We run the unnamed code with r2SCAN on Al3Ni2 (P-3m1) and change the pressure until the basal-plane product of resistivity and mean free path lands on 12.197 ×10⁻¹⁶ Ω m², within 0.020 ×10⁻¹⁶ Ω m². Here the calculations cover 0, 2, 4 and 6 GPa and no other settings.

Running first at 0 GPa, we get 12.298 ×10⁻¹⁶ Ω m². Starting at an end of the range, we get a value that is too high. That leaves one direction to search in. 2 GPa comes next and gives 12.208 ×10⁻¹⁶ Ω m². This one lands close enough to 12.197 ×10⁻¹⁶ Ω m², inside the tolerance, and the search ends.